This section locates the pressure at which the calculated density of Sn (diamond) equals 6.27 g/cm³, within 0.04 g/cm³. All runs use LDA in SIESTA 5.4.2. The accessible settings are restricted to 0, 2, 4 and 6 GPa.

The first run, at 0 GPa, gives 5.75 g/cm³.

4 GPa is chosen next because the value is too low and pressure raises the density. This run gives 6.19 g/cm³.

The change was in the right direction but too small. Moving further, to 6 GPa, yields 6.38 g/cm³.

Neither 4 GPa nor 6 GPa, which are neighbours in the set of available settings, reaches the target of 6.27 g/cm³ within the tolerance, although their results lie on opposite sides of it. 4 GPa gives the closest value, 6.19 g/cm³. A linear estimate places the target at roughly 4.8 GPa.